Searching crystals that contain tin for a chosen bulk modulus

Which of 11 crystals that contain tin has a bulk modulus of 77.4 GPa, to within 3.0 GPa? We calculate the bulk modulus for one candidate at a time, using PET-OMat-S in UPET. Before we begin, it helps to look at the mean nearest-neighbour distance of each candidate, known from earlier calculations.

| candidate | mean nearest-neighbour distance (Å) |
|---|---|
| Ca2Hf2SnCl5 (Immm) | 2.72 |
| GaSnTe2 (P4/mmm) | 3.09 |
| SnC (zinc blende) | 2.20 |
| CeCo2GeSn (I4mm) | 2.53 |
| NiCuAgSn (Pmmm) | 2.69 |
| MgCdSnS3 (P3m1) | 2.73 |
| CuPdSnBi (Pmm2) | 2.71 |
| Si4Ge5Sn (I-4) | 2.45 |
| Ti4Ni4Si2GeSn (Pm) | 2.43 |
| Si2Sn (P3m1) | 2.49 |
| BeAg2SnS4 (I-4) | 2.28 |

In earlier results for crystals that contain tin, the mean nearest-neighbour distance and the bulk modulus mostly move in opposite directions, with a larger mean nearest-neighbour distance going with a lower bulk modulus. This tells us which candidate to pick. First, CeCo2GeSn: the calculation gives 94.9 GPa. Since the value is too high, we look for a larger mean nearest-neighbour distance. NiCuAgSn has 2.69 Å, and its result is 112.8 GPa. Against the rule of thumb, NiCuAgSn takes us further from the target. This shows that mean nearest-neighbour distance is not the only thing that matters, but we continue. Since the value is too high, we look for a larger mean nearest-neighbour distance. GaSnTe2 has 3.09 Å, and its result is 43.6 GPa. Since the value is too low, we look for a smaller mean nearest-neighbour distance. MgCdSnS3 has 2.73 Å, and its result is 63.9 GPa. The result is below the target, so the next candidate should have a smaller mean nearest-neighbour distance. We choose CuPdSnBi, with 2.71 Å, and get 78.2 GPa. The result is near enough to 77.4 GPa, and this crystal is the one we wanted.